Selecting among cadmium-doped crystals a crystal with a prescribed change in volume per atom

Using r2SCAN in VASP 6.6.1, the change in volume per atom is calculated for one candidate after another, in order to find which of 9 cadmium-doped crystals reaches 4.63 % within 0.06 %.

The distance to the site's neighbours of each candidate is known from earlier calculations and is listed below.

```
candidate,crystal structure,defect,mean distance to neighbours (Å)
Al2O3,R3m,"Cd-doped, cell of 35 atoms",2.08
AlGa3SbAs3,Pm,"Cd-doped, cell of 32 atoms",2.65
Ga2InSb2As,I-4m2,"Cd-doped, cell of 30 atoms",2.75
MgCuSn,half-Heusler,"Cd-doped, cell of 24 atoms",2.69
ScInSi2O7,C2,"Cd-doped, cell of 44 atoms",2.32
Al2In3Sb3As2,R3m,"Cd-doped, cell of 30 atoms",2.77
GaIn3Te4,P-1,"Cd-doped, cell of 32 atoms",3.06
YAlO3,Imma,"Cd-doped, cell of 40 atoms",2.35
AlInP2,I-42d,"Cd-doped, cell of 32 atoms",2.57
```

Among cadmium-doped crystals, the change in volume per atom has in earlier results mostly fallen as the distance to the site's neighbours rises, and the search is guided accordingly. The search begins with Cd-doped Al2In3Sb3As2. Its change in volume per atom is calculated to be 0.31 %. Since the value is too low, a candidate with a smaller distance to the site's neighbours is chosen, namely Cd-doped Al2O3 (2.08 Å). The calculation gives 4.61 %. As this agrees with the target value of 4.63 % within the tolerance, this crystal is the one sought.